## TiPtSi2 (Pmn2_1): biaxial strain in the (001) plane required for a target volume per atom

The aim is the biaxial strain in the (001) plane that brings the volume per atom of TiPtSi2 (Pmn2_1) to 14.93 Å³, within 0.02 Å³. Calculations with SevenNet-l3i5 in SevenNet answer this. Calculations are available only at -1.5, -0.75, 0, +0.75 and +1.5 %.

The calculation at -1.5 % comes first and gives 14.61 Å³. Because stretching a crystal usually gives it more volume, a value that is too low calls for -0.75 %. This gives 14.71 Å³.

A straight line through the last two runs reaches the target at about +0.90 %. The nearest available setting, +0.75 %, gives 14.92 Å³. This meets the target within tolerance, which ends the search.